For Al5Sb2As2P (Cm), the strain along [001] under uniaxial stress giving a uniaxial stress of 2.8 GPa, with a tolerance of 0.3 GPa, was searched for. The calculations were carried out at the PBE level using the unnamed code. Calculations can be performed only at the following settings: -2.4, -1.2, +1.2 and +2.4 %.

The search was started at -2.4 %. The result was -2.7 GPa.

A value that is too low has been obtained up to this point. Since more stretching needs more tensile stress, the setting -1.2 % is selected next, and the result is -1.3 GPa.

Drawing a straight line through the last two points yields about +2.3 % for the target. The next run was therefore performed at +2.4 %, giving 2.6 GPa.

The target of 2.8 GPa is thus met within the tolerance, and the search is ended after three runs.